The question is at what share of I replaced by Br the band gap of CuI (zinc blende) equals 0.82 eV, give or take 0.03 eV. Each run is an LDA calculation in GPAW 26.7.0. Relaxation of the structures was done separately, with PBEsol. Keep in mind that runs are restricted to 0, 25, 50 and 75 %.

At 50 %, the result is 0.41 eV. The value is below the target. To see which way the setting acts, we try 75 % and get 0.21 eV. That step went the wrong way, so the next run is on the other side, at 25 %. It gives 0.60 eV. Closer, but not there yet. We continue to 0 % and get 0.81 eV. Good enough. The search is finished.